Goal: find which of 13 crystals of space group C222 has a band gap of 3.96 eV, within 0.20 eV. We calculate the band gap one candidate at a time with r2SCAN in VASP 6.6.1. All geometries had been relaxed with PBE before this step. The mean atomic mass of each candidate is already known:

```
candidate   mean atomic mass (u)
Ge2SnO6                       40
ZrHfW2O8                      64
Ge2CO6                        28
ZrTi2O6                       31
TaNbCr2O8                     42
Ti2CO6                        23
AuHgPb8                      206
Cd10TeSe8S                    96
NbSi4Ge6Sn                    63
Si2CO6                        18
Sn2CO6                        38
AuPdSn8                      125
AlGa2In2N5                    47
```

The choice is guided by earlier results for crystals of space group C222, where a higher mean atomic mass mostly came with a smaller band gap. The first run is Cd10TeSe8S, giving 0.96 eV. Too low, so we chose Si2CO6, with a lower mean atomic mass of 18 u. It gives 6.51 eV. From a straight line through the last two results, we'd want a mean atomic mass near 54 u. AlGa2In2N5 comes nearest (47 u) and gives 1.03 eV. Linear estimate: a mean atomic mass of about 31 u. The nearest remaining candidate is ZrTi2O6 at 31 u, which gives 4.07 eV. That settles it: this is the crystal we were looking for.